Aim: find the biaxial strain in the (001) plane at which the mean nearest-neighbour distance of GeSnO4 (Pnc2) reaches 1.909 Å, within 0.003 Å. Calculations with r2SCAN in VASP answer this. Calculations can be done at -3, -1.5, 0, +1.5 and +3 % and at no other setting.

The search starts at -1.5 %. The result is 1.879 Å. Result so far: too low. From physics, stretching a crystal usually moves its atoms apart. The search therefore continues with 0 %, which gives 1.894 Å. Drawing a straight line through the last two results points to about +1.5 %. The next run is at +1.5 %, the nearest possible. It gives 1.910 Å. The target 1.909 Å is met within the tolerance. The search ends here.

Each run described above appears in the table, in the order in which it was made.

```
strain (%)  mean nearest-neighbour distance (Å)
-1.5                                      1.879
0                                         1.894
1.5                                       1.910
```